### Value of biaxial strain in the (110) plane giving a required strain normal to the plane for ReWO6 (P4/mmm)

Runs with PET-MAD-S 1.6 in UPET determine at which biaxial strain in the (110) plane the strain normal to the plane of ReWO6 (P4/mmm) comes to -2.265 %, within 0.200 %. No settings other than -3, -1.5, +1.5 and +3 % are available for runs.

First run at -3 %: 2.385 %. So far the result is too high, and because a crystal that is stretched in a plane usually gets thinner across it, the search moves to -1.5 %: 1.189 %. The last two runs, joined by a straight line, put the target at about +2.8 %. The run at +3 %, nearest available, gives -2.232 %. That is close enough to the target, so the search stops here.